At what biaxial strain in the (0001) plane does the volume per atom of CoNi2Cu2 (R-3m) come to 11.318 Å³, within a tolerance of 0.010 Å³? This is settled by calculations at the EAM level in LAMMPS. Calculations are, however, available only at -1.5, -1, -0.5 and 0 %, so the answer must be drawn from these settings alone.

Starting at -1 %, one obtains 11.153 Å³.

Because stretching a crystal usually gives it more volume, a value that is too low indicates which side of the range to explore. The next run, at -0.5 %, yields 11.235 Å³.

On a linear estimate, the target should be met at approximately +0.01 %. The closest setting on offer is 0 %, and there the result is 11.319 Å³.

As this is within the tolerance of the target, the search is complete, having required three runs in all.